The maximum zone-centre phonon frequency without LO shift of BN (P6_3/mmc) depends on the strain along [1-100] under uniaxial stress. The aim is a value of 1392.3 cm⁻¹, within 3.0 cm⁻¹. The runs use rev-vdW-DF2 in VASP 6.6.1. Calculations are available only at -2.4, -1.6, -0.8 and 0 %.

A first calculation at 0 % yields 1345.6 cm⁻¹.

A value that is too low came from the first run. That run used a setting at the end of the range. The remaining candidates all lie on one side. -0.8 % comes next. The result is 1369.0 cm⁻¹.

A linear estimate from the last two runs puts the target near -1.60 %. The closest setting that can be used is -1.6 %. The run there gives 1391.3 cm⁻¹.

This value is close enough to the target. The search is complete.